At what biaxial strain in the (0001) plane does the mean nearest-neighbour distance of PtTe (R-3m) reach 2.624 Å, within 0.001 Å? To be settled by PBE+D3(BJ) calculations in VASP 6.6.1. We are restricted to -1, 0, +1 and +2 %. Any other setting cannot be run.

The first calculation, at +1 %, comes out at 2.614 Å. +2 % next, because the value is too low and stretching a crystal usually moves its atoms apart. Result: 2.624 Å. This is close enough to 2.624 Å, so the search ends here, after two runs.